**Finding the biaxial strain in the (100) plane that gives NiP2 (C2/c) a chosen mean nearest-neighbour distance**

Runs in CP2K 2026.2 with LDA are used to find the biaxial strain in the (100) plane at which the mean nearest-neighbour distance of NiP2 (C2/c) comes to 2.177 Å, to within 0.003 Å. The choice is restricted to -1.6, -0.8, 0, +0.8 and +1.6 %.

First run at 0 %: the result is 2.160 Å. +1.6 % is tried next because the value so far is too low and stretching a crystal usually moves its atoms apart. The result is 2.192 Å. A straight line through the last two runs reaches the target at about +0.85 %. The nearest available setting, +0.8 %, gives 2.176 Å. This lies close enough to the target of 2.177 Å, and the search stops after three runs.

Table of runs, in order of calculation.

| strain (%) | mean nearest-neighbour distance (Å) |
|---|---|
| 0 | 2.160 |
| 1.6 | 2.192 |
| 0.8 | 2.176 |